# Finding a crystal with a chosen electron affinity among films with (001) faces

Among 15 films with (001) faces, one with an electron affinity of 1.732 eV is sought. The tolerance is 0.100 eV. Calculations run one by one with VASP and r2SCAN. Earlier calculations give the band gap of each candidate. The table lists these values.

| candidate | crystal structure | film | band gap (eV) |
|---|---|---|---|
| HfTiO4(001) | C2/m | 12.9 Å | 3.610 |
| BaCl2(001) | Pnma | 9.4 Å | 5.991 |
| Si(001) | diamond | 12.2 Å, H-capped | 1.325 |
| Li9Bi2Sb(001) | Immm | 7.0 Å | 0.890 |
| AuTeI(001) | P2_1/c | 7.1 Å | 1.551 |
| CsCl(001) | rock salt | 3.5 Å | 5.199 |
| TaNO(001) | P2_1/c | 5.2 Å | 2.164 |
| CaBr2(001) | rutile | 11.0 Å | 4.933 |
| HfO2(001) | P2_1/c | 13.1 Å | 4.253 |
| La3SiI5(001) | P-1 | 9.1 Å | 0.686 |
| SnSe(001) | rock salt | 9.0 Å | 0.434 |
| Cu2S(001) | P4_32_12 | 5.2 Å | 1.363 |
| CaCl2(001) | Pnnm | 8.2 Å | 5.889 |
| MgTiO3(001) | C2/m | 19.1 Å | 3.293 |
| Th2CeO6(001) | Immm | 11.7 Å | 1.940 |

The choice of candidate follows a rule for films with (001) faces. In earlier results, a larger band gap mostly came with a smaller electron affinity.

1. For CsCl(001), the first candidate, the electron affinity is 0.726 eV.
2. The result falls short. Next comes HfTiO4(001), with a smaller band gap of 3.610 eV. The calculation gives 3.391 eV.
3. The last two results, joined by a straight line, suggest a band gap of about 4.599 eV. Among those left, CaBr2(001) (4.933 eV) is closest, and it gives 1.692 eV.

This result meets the target of 1.732 eV. The search ends with this crystal.